The task: find one of 12 crystals that contain palladium whose net spin moment per atom is 0.577 μB, within 0.050 μB. We calculate candidates one by one with PW91 in SIESTA. The crystal structures come from an earlier relaxation with PBE. We already know the density of states near the Fermi level of every candidate from earlier calculations. Here they are.

| candidate | DOS within 0.2 eV of the Fermi level (states/eV per atom) |
|---|---|
| Fe2CoPd (P4/mmm) | 0.639 |
| MnPd2Sb (Heusler) | 0.380 |
| Fe2Ni3Pd2Ru (Pmm2) | 0.949 |
| Co5Pd3 (P-6m2) | 1.055 |
| FePd (WC type) | 1.009 |
| FeCoPd2 (Pmmm) | 1.002 |
| MnFePd2 (Pmmm) | 0.796 |
| Ni3Pd (Cmmm) | 1.690 |
| MnFeNiPd (Pmmm) | 0.961 |
| FeNiPdPt (Pmmm) | 0.796 |
| CoPd (Fd-3m) | 1.132 |
| Ni3Pd (Fm-3m) | 1.593 |

Among crystals that contain palladium, a higher density of states near the Fermi level mostly goes with a smaller net spin moment per atom, as earlier results show. This guides our next pick. The search begins with Fe2CoPd, at a net spin moment per atom of 1.963 μB. Too high. Ni3Pd (Fm-3m) has a higher density of states near the Fermi level, 1.593 states/eV per atom. Its result is 0.565 μB. Ni3Pd (Fm-3m) gives 0.565 μB, which meets the target of 0.577 μB. We stop after two runs.